The question is which of 10 crystals that contain nickel has a density of 9.090 g/cm³, within 0.200 g/cm³. The density is calculated with PET-OMat-S+D3(BJ) in UPET, one candidate at a time. The table gives the known mean atomic mass of every candidate.

| candidate | structure | mean atomic mass (u) |
|---|---|---|
| NiRuGe2 | Pmn2_1 | 76.26 |
| Ti2NiPtSi2 | Pmc2_1 | 67.61 |
| K4Mg3NiF12 | Im-3m | 25.80 |
| Y2Ni2SiTe | R3m | 75.15 |
| RbNiF3 | cubic perovskite | 40.23 |
| Na4AlGaNi2F14 | C2/m | 26.00 |
| HfNiSn | half-Heusler | 118.63 |
| ScNiSb | half-Heusler | 75.14 |
| K2MgNiF6 | P4/mmm | 27.52 |
| Ti2InNi2P | R3m | 59.82 |

Earlier results for crystals that contain nickel show that those with a higher mean atomic mass mostly have a higher density, and this guides the choice of candidates.

First, HfNiSn is calculated, giving a density of 10.708 g/cm³. The value is too high, which points to a lower mean atomic mass. The next candidate, NiRuGe2 at 76.26 u, gives 9.038 g/cm³. After two runs, NiRuGe2 gives 9.038 g/cm³ and meets the target.